The task is to find the pressure that brings the transverse speed of sound of ZnS (wurtzite) to 2.82 km/s, within 0.01 km/s. Each run uses PBEsol in VASP. Runs are possible at 0, 2.5, 5 and 7.5 GPa only.

A first run at 7.5 GPa returns 2.65 km/s. The opening run takes the outermost setting and falls short of the target. No setting lies further out, so the next candidate is 2.5 GPa. It gives 2.78 km/s. A linear estimate from the last two runs puts the target near 1.0 GPa. The run at 0 GPa, the closest setting available, gives 2.84 km/s. The settings 0 GPa and 2.5 GPa are neighbours, and the target of 2.82 km/s lies between their results, but neither result falls within the tolerance. The closest is 0 GPa, with 2.84 km/s. A straight line between the two results reaches the target at about 0.8 GPa.

For reference, the table lists each run in the order in which it was performed.

```
pressure (GPa)  transverse speed of sound (km/s)
7.5                                         2.65
2.5                                         2.78
0                                           2.84
```